ZrSnSeS3 (P3m1): strain along [1-100] under uniaxial stress required for a given volume per atom

The strain along [1-100] under uniaxial stress at which the volume per atom of ZrSnSeS3 (P3m1) equals 22.932 Å³, to within 0.020 Å³, is found by calculations in UPET with PET-OMat-S+D3(BJ). Only the following settings are available for calculation: -1.5, -0.75, 0, +0.75 and +1.5 %.

First run: 0 %, result 22.835 Å³. The value so far is too low. Since stretching a crystal usually gives it more volume, the next run uses +1.5 %. It gives 23.000 Å³. The linear estimate from the last two runs is about +0.88 %. The next run is at the nearest setting, +0.75 %, and gives 22.920 Å³. The result lies within the tolerance, and the search stops here, after three runs.

All runs are summarised below, in the order of execution.

| strain (%) | volume per atom (Å³) |
|---|---|
| 0 | 22.835 |
| 1.5 | 23.000 |
| 0.75 | 22.920 |